# Screening crystals of space group Immm for a target heat capacity at 300 K

This page tracks a search through 13 crystals of space group Immm for a heat capacity at 300 K of 21.83 J/(K·mol of atoms) within 0.30 J/(K·mol of atoms), with each candidate calculated separately in UPET at the PET-OMAD-S level. Below, each candidate is shown with its mean atomic mass, known beforehand.

```
candidate,mean atomic mass (u)
TiTa2C3,74
Li9Bi2Sb,50
NiCu2,62
VPd2,88
Rb6TeSe2,89
Ge3PbO8,46
Si3GeO8,24
Ca2AgPd2,80
ZrTa2C3,82
Sr2CuO3,48
Mg5Se4S,47
HfSn3O8,55
TiNb2C3,45
```

Since earlier results for crystals of space group Immm show that those with a higher mean atomic mass mostly have a higher heat capacity at 300 K, we let the mean atomic mass guide which candidate comes next.

A first calculation for NiCu2 gives a heat capacity at 300 K of 23.85 J/(K·mol of atoms).

The target lies below this value. The next crystal should have a lower mean atomic mass, and Sr2CuO3, at 48 u, is chosen. Its result is 22.04 J/(K·mol of atoms).

That matches the target of 21.83 J/(K·mol of atoms) closely enough, and this crystal is the one the search was after.